The aim of this part was to find the thickness of a film with (001) faces at which the density of states near the Fermi level of Hf2Cu (I4/mmm) reached 1.3 states/eV per atom, within 0.1 states/eV per atom. To answer this, calculations were run with r2SCAN in the unnamed code. All crystals had first been relaxed with PBEsol, and these structures were then used for the calculations. Runs were possible only at the settings 5.5, 11, 16.5 and 22 Å, so the calculations were limited to these values.

At 11 Å, the first calculation gave 1.6 states/eV per atom. The value was above the target. Since one run could not show the direction, a second run was made at 16.5 Å, which gave 1.3 states/eV per atom. As this was close enough to 1.3 states/eV per atom, the search was finished.